# Search among crystals that contain nitrogen for a specified minimum direct gap

Among 10 crystals that contain nitrogen, the one with a minimum direct gap of 0.79 eV, within 0.10 eV, was sought. The minimum direct gap was calculated for one candidate at a time at the LDA level with GPAW with local orbitals. The atomic positions and cell parameters had been optimized with PBEsol before these calculations were performed.

For each candidate, the mean atomic mass is already known and is given in the table below.

```
candidate  structure  mean atomic mass (u)
SiGeN2O           Cm                    29
NaNO3           R-3c                    17
GaIn2BN4          Pm                    46
ZrSi5N8         R-3m                    25
Sc2InN3        P-3m1                    41
Si5GeN8         R-3m                    23
HfSi5N8         R-3m                    31
Si5SnN8         R-3m                    27
AlSnBrN2       I-4m2                    51
BeSiN2        Pna2_1                    16
```

Among crystals that contain nitrogen, a higher mean atomic mass has been found in earlier results to go mostly with a smaller minimum direct gap, and the selection was guided accordingly.

For AlSnBrN2, the first candidate, the minimum direct gap was calculated as 0.24 eV. A crystal with a lower mean atomic mass was required, since the result was too low. For GaIn2BN4, with 46 u, the calculation yielded 0.77 eV. This crystal matches the target of 0.79 eV within the tolerance and was accordingly taken as the result of the search.